Adjusting the biaxial strain in the (0001) plane until TiPt3Se2S6 (P3m1) has the required density

The question is which biaxial strain in the (0001) plane gives TiPt3Se2S6 (P3m1) a density of 7.298 g/cm³, to within 0.009 g/cm³. I answered it with PBE+D3(BJ) calculations in VASP. Runs are only available at -2.4, -1.2, 0, +1.2 and +2.4 %.

At 0 % the result is 7.357 g/cm³. Since stretching a crystal usually lowers its density and the value so far is too high, +2.4 % is the next setting to try. It gives 7.240 g/cm³.

Drawing a straight line through the last two results gives about +1.2 %. At +1.2 %, the closest setting, the result is 7.303 g/cm³. That is close enough, so the search stops after three runs.